Which strain along [0001] under uniaxial stress brings the volume per atom of VSn2S6 (P-3m1) to 20.902 Å³ within 0.040 Å³? Runs with rev-vdW-DF2 in VASP answer this. The available settings are -1.5, 0, +1.5 and +3 %. No other settings can be run.

First run: 0 %, giving 21.134 Å³. The value so far is too high. Since stretching a crystal usually gives it more volume, the next setting is -1.5 %. It gives 20.889 Å³. The result meets the tolerance. We stop here. For exactly 20.902 Å³, interpolation gives about -1.42 %.